Calculations with PBEsol in the unnamed plane-wave code search 10 crystals of three elements for a Debye temperature of 185.39 K, within 20.00 K. One candidate is calculated at a time. The following table shows the mean nearest-neighbour distance for each candidate, taken from earlier calculations.

| candidate | structure | mean nearest-neighbour distance (Å) |
|---|---|---|
| Ta2WN3 | P-6m2 | 2.197 |
| NaSbSe2 | R-3m | 2.906 |
| LiAsSe2 | C2/m | 2.489 |
| NaSbTe2 | R-3m | 3.100 |
| NaLi3I4 | Pm-3m | 3.026 |
| SnSiO4 | I4_1md | 1.810 |
| HfNb3N4 | P-6m2 | 2.196 |
| RbClO3 | R3m | 1.807 |
| Al2Ni3Cu3 | P-4m2 | 2.481 |
| TaAl2Ru | I-4m2 | 2.755 |

In crystals of three elements, the mean nearest-neighbour distance and the Debye temperature mostly move in opposite directions, as earlier results show. Those with a larger mean nearest-neighbour distance thus tend to have a lower Debye temperature. This guided the search.

The first calculation, for NaSbSe2, gives 242.75 K. The result is above the target. So the next candidate has a larger mean nearest-neighbour distance: NaLi3I4, at 3.026 Å. It gives 192.26 K. The crystal meets the condition. The search took two runs.